The target is a band gap of 6.959 eV for BaSrHfSnO6 (F-43m), with a tolerance of 0.010 eV. We vary the strain along [110] under uniaxial stress and calculate each setting with GLLB-SC in GPAW 26.7.0. All structures used here were first relaxed with PBEsol. The choice is limited to -0.75, 0, +0.75 and +1.5 %. Runs at other settings are not possible.

At 0 %, the first calculation gives 7.035 eV. The result lies above the target, but a single run says nothing about the direction. A second run at +0.75 % gives 6.965 eV. That is close enough to the target of 6.959 eV, and the search stops after two runs.